InSb3Se2O4 (Amm2): reaching a set density by adjusting pressure

The question for InSb3Se2O4 (Amm2) is at which pressure its density reaches 7.7 g/cm³, within 0.1 g/cm³. I am answering it with PBEsol calculations in VASP 6.6.1. For this question I am limited to the settings 0, 4, 8 and 16 GPa, and I cannot place runs between them.

At 0 GPa I get 7.0 g/cm³.

The value so far was too low. Since pressure raises the density, I moved to 8 GPa, on the side this points to, and obtained 7.7 g/cm³. This meets the target within the tolerance, so I concluded the search after two runs.